For Al2O3 (R-3c), the question was at which thickness of a film with (0001) faces its mean nearest-neighbour distance would equal 1.78 Å, within 0.01 Å. It was answered with PBEsol calculations run in Quantum ESPRESSO 7.5. Runs were possible only at 6.5, 8.7, 10.8 and 13 Å.

At 8.7 Å, the first result was 1.80 Å. Since the result was too high and a single run did not show the direction, 6.5 Å was tried next. The value there was 1.78 Å. The result matched the target of 1.78 Å within the tolerance, and no further runs were made.